The question here is what biaxial strain in the (001) plane brings the volume per atom of WMo3Te7Se (Pm) to 25.06 Å³, within 0.02 Å³. Runs with rev-vdW-DF2 in VASP 6.6.1 are used to find it. Within this data set, results can only be looked up at 0, +0.8, +1.6 and +2.4 %.

At +1.6 %, the first calculation gives 25.35 Å³.

So far the value is too high. It is known that stretching a crystal usually gives it more volume. This points to 0 % as the next setting, and the run there gives 25.07 Å³. Since this falls within the tolerance, the search is complete.